This section searches 9 films with (11-20) faces for one whose surface energy is 0.60 J/m², within 0.07 J/m². Each candidate is calculated separately with PBEsol in Quantum ESPRESSO 7.5.

Earlier calculations give the following values of mean nearest-neighbour distance for the candidates.

\begin{tabular}{lrrr}
\hline
candidate & crystal structure & film & mean nearest-neighbour distance (Å) \\
\hline
PtTeS(11-20) & P3m1 & 7.7 Å & 2.43 \\
CdPb4Te4S(11-20) & R3m & 8.8 Å & 2.88 \\
MoB2(11-20) & R-3m & 6.0 Å & 1.88 \\
GaIn2N3(11-20) & P3m1 & 5.1 Å & 1.98 \\
ZnPbPN(11-20) & P3m1 & 3.8 Å & 2.06 \\
SiC3(11-20) & R3m & 5.6 Å & 1.52 \\
WMoN2(11-20) & P-6m2 & 7.1 Å & 2.10 \\
BaPt(11-20) & NiAs type & 5.0 Å & 2.87 \\
NbSiC2(11-20) & R3m & 9.6 Å & 1.91 \\
\hline
\end{tabular}

For films with (11-20) faces, a larger mean nearest-neighbour distance has in earlier results usually been accompanied by a lower surface energy. The next candidate was selected accordingly.

SiC3(11-20) is calculated first and gives 1.41 J/m². To lower the result, a candidate with a larger mean nearest-neighbour distance is selected: NbSiC2(11-20) (1.91 Å), giving 1.92 J/m². The calculation for NbSiC2(11-20) moved the result away from the target, in contradiction to the rule of thumb. The mean nearest-neighbour distance alone does not decide the outcome, and further candidates are calculated. Since the result is too high, BaPt(11-20) is chosen next for its larger mean nearest-neighbour distance of 2.87 Å. Its calculated value is 0.57 J/m². As the result lies within the tolerance, the search ended with this crystal.